### Which of the crystals that contain nickel has the wanted volume per atom

Which of 13 crystals that contain nickel has a volume per atom of 35.14 Å³, within 0.50 Å³? We calculate the volume per atom for one candidate at a time with rev-vdW-DF2 in VASP 6.6.1. Below, the candidates are listed with their known mean atomic mass.

```
candidate,structure,mean atomic mass (u)
FeNi,WC type,57.3
NiPbCl4,C2/m,67.9
FeNiBr4,C2/m,72.4
NiBrF,R3m,52.5
NiBrCl,R3m,58.0
CoNiBr4,C2/m,72.9
NiSnI6,R3,117.4
TaAl2Ni,I4/mmm,73.4
Ni3CuO4,I4/mmm,38.0
NiPt3S4,R3m,96.5
CdNiO4,Amm2,39.2
Ni2SeS,P4mm,57.1
Ni4PtSi5,P4/mmm,57.0
```

Earlier results for crystals that contain nickel show that those with a higher mean atomic mass mostly have a larger volume per atom. This guides the choice of the next candidate.

1. First we calculate CoNiBr4: the volume per atom is 23.29 Å³.
2. The result falls short of the target. We pick a crystal with a higher mean atomic mass, NiPt3S4 at 96.5 u, and obtain 16.99 Å³.
3. The rule of thumb fails for NiPt3S4, whose result moved away from the target. Since the mean atomic mass is not the only factor, we keep searching. Since the value is below the target, the next choice is NiSnI6, whose mean atomic mass is higher at 117.4 u. The result is 35.32 Å³.

The result matches the target of 35.14 Å³, so this is the crystal sought. The search ends after three runs.